K2PO3F (Pnma): steering its mean nearest-neighbour distance with the strain along [100] under uniaxial stress

Calculations with PBEsol in VASP 6.6.1 are used to find the strain along [100] under uniaxial stress at which the mean nearest-neighbour distance of K2PO3F (Pnma) comes to 1.8774 Å, within 0.0010 Å. The available runs cover -1.2, 0, +1.2 and +2.4 % and nothing in between.

The search opens at 0 %, where the result is 1.8633 Å.

It is known that stretching a crystal usually moves its atoms apart. With the current value too low, the search moves to +1.2 % and obtains 1.8701 Å.

Treating the change between the last two runs as linear, we expect the target near +2.5 %. The run at +2.4 %, the nearest available, gives 1.8778 Å.

With the target reached within the tolerance, no further runs are needed. In total the search took three runs.